The minimum direct gap of 11 crystals that contain molybdenum is not yet known. One with 1.667 eV, within 0.070 eV, is wanted. They are calculated one at a time with PBEsol in GPAW 26.7.0. The geometries come from an earlier relaxation with r2SCAN+D3(BJ).

Known beforehand is the mean atomic mass of every candidate:

```
candidate  structure  mean atomic mass (u)
Mo4Se7S           Cm                    81
Mo3TeSeS4         Cm                    69
WMo3Se6S2         Cm                    84
MoTeSe         P-3m1                   101
MoSe2       P6_3/mmc                    85
WMoS4          P-6m2                    68
W3MoS8         P-6m2                    75
MoS2             R3m                    53
CdMoTeO6     P-42_1m                    48
WMoSe3S       P2_1/m                    91
MoF6            Pnma                    30
```

Among crystals that contain molybdenum, those with a higher mean atomic mass mostly have a smaller minimum direct gap. Earlier results show this. The search uses it. The search starts with WMoS4, whose minimum direct gap is 1.469 eV. That is too low. The next candidate has a lower mean atomic mass. It is MoS2, at 53 u, and it gives 1.683 eV. This crystal is the one sought. No further candidates need checking.